Among 9 crystals that contain arsenic, we looked for one with a band gap of 1.02 eV, within 0.05 eV. The band gap was calculated with PBEsol in FLEUR, candidate by candidate. Before these calculations, the structures were relaxed with r2SCAN.

For each candidate, the mean atomic mass was known in advance. The table gives it.

| candidate | structure | mean atomic mass (u) |
|---|---|---|
| Ga3AsP2 | I-4m2 | 57.67 |
| KSnAs | P6_3mc | 77.58 |
| LuMgCuAs2 | P3m1 | 82.53 |
| SrMg2As2 | P-3m1 | 57.21 |
| AlGa2As3 | P3m1 | 65.20 |
| Cd6Sb3As | R-3m | 111.47 |
| Al3BiSbAs | P3m1 | 81.10 |
| CoPdBiAs | Pmm2 | 112.31 |
| LaZnAuAs2 | P3m1 | 110.22 |

Among crystals that contain arsenic, a higher mean atomic mass had mostly gone with a smaller band gap in earlier results. We used this to choose. First came LuMgCuAs2. Its band gap was 0.22 eV. Below the target. A crystal with a lower mean atomic mass was needed. We took SrMg2As2 (57.21 u), which gave 1.26 eV. From the last two results, a straight line pointed to a mean atomic mass near 63.05 u. We took AlGa2As3, whose mean atomic mass was 65.20 u. It gave 0.70 eV. We drew a straight line through the last two results. It reached the target at a mean atomic mass of about 60.63 u. The closest remaining candidate was Ga3AsP2 (57.67 u). It gave 1.24 eV. The search ended without a match. The results so far and the search rule put the wanted mean atomic mass between 57.67 u and 65.20 u. No untried candidate lay in that range. The closest result was that of Ga3AsP2, at 1.24 eV.